Question: which pressure brings the mean nearest-neighbour distance of TiC (rock salt) to 2.128 Å, within 0.001 Å? Method: PBEsol in VASP. No setting other than 0, 4, 8 and 12 GPa is open for a run.

The first calculation is done at 0 GPa. It gives 2.147 Å. So far the result is too high. Since pressure usually brings the atoms closer together, the search moves to 4 GPa. The value there is 2.137 Å. The next setting comes from a straight line through the last two runs, which gives about 7.6 GPa. The nearest available choice is 8 GPa. The run there gives 2.127 Å. That is within the allowed distance from 2.128 Å. The search is complete.